### A search through crystals of space group R3 that contain selenium for a given minimum direct gap

This search covers 8 crystals of space group R3 that contain selenium. The goal is a minimum direct gap of 0.371 eV, within 0.060 eV. Candidates are calculated one at a time with r2SCAN in the unnamed code.

The formation energy of each candidate was calculated earlier. The next table gives these values.

| candidate | formation energy (eV/atom) |
|---|---|
| LiTa2AgSe6 | −0.71 |
| Mg2HfGeSe6 | −1.00 |
| Mg2SiGeSe6 | −0.65 |
| AlGaIn2Se6 | −0.67 |
| Mg2GeSnSe6 | −0.68 |
| Zn6Se5S | −0.86 |
| Cd6Se5S | −0.77 |
| Mg6Se5S | −1.50 |

We know something about crystals of space group R3 that contain selenium from earlier results. When their formation energy rises, their minimum direct gap mostly falls. So a candidate with a higher formation energy likely has a smaller minimum direct gap.

We begin with Mg6Se5S, which gives 3.424 eV.

This is too high. So we pick a crystal with a higher formation energy: AlGaIn2Se6, with −0.67 eV/atom. It gives 0.340 eV.

The result is close enough to the target. This crystal is the answer.